# A crystal with a chosen ionisation energy, picked from single layers

Search over 8 single layers for an ionisation energy of 8.35 eV, within 0.10 eV. Method: LDA. Program: CP2K. One candidate per run. Before these calculations, all structures had been relaxed with PBE. Known band gap, taken from earlier calculations, per candidate:

```json
[
  {"candidate": "ZnCdCl4", "band gap (eV)": 3.8},
  {"candidate": "MgSnP2S6", "band gap (eV)": 1.8},
  {"candidate": "MgCdCl4", "band gap (eV)": 3.9},
  {"candidate": "AlCl3", "band gap (eV)": 5.3},
  {"candidate": "BiSb3Te4Se2", "band gap (eV)": 0.6},
  {"candidate": "GeBiSbTe4", "band gap (eV)": 0.8},
  {"candidate": "GaCl3", "band gap (eV)": 3.6},
  {"candidate": "InCl3", "band gap (eV)": 3.5}
]
```

Among single layers, those with a larger band gap mostly have a higher ionisation energy. The search uses this.

Starting with ZnCdCl4 gives an ionisation energy of 8.10 eV. That is too low. So the next candidate has a larger band gap: MgCdCl4, with 3.9 eV. It gives 8.30 eV. With 8.30 eV, MgCdCl4 is close enough to 8.35 eV. The search ends after two runs.